We want to find the strain along [1-100] under uniaxial stress at which AlInCu2O4 (P-3m1) has a density of 5.63 g/cm³, within 0.01 g/cm³. The runs are done with PBE, using the unnamed code. It is worth stating the constraint explicitly: the only settings available for runs are 0, +1.2, +2.4 and +3.6 %.

We begin at +3.6 % and obtain 5.57 g/cm³. The value so far is too low. Since stretching a crystal usually lowers its density, the next setting should lie on the side this indicates, and so we take +2.4 %, which gives 5.60 g/cm³. The straight line through the two most recent results crosses the target close to +1.2 %. So we run at +1.2 %, the nearest setting, and get 5.63 g/cm³. This is within the tolerance, and the search is complete after three runs.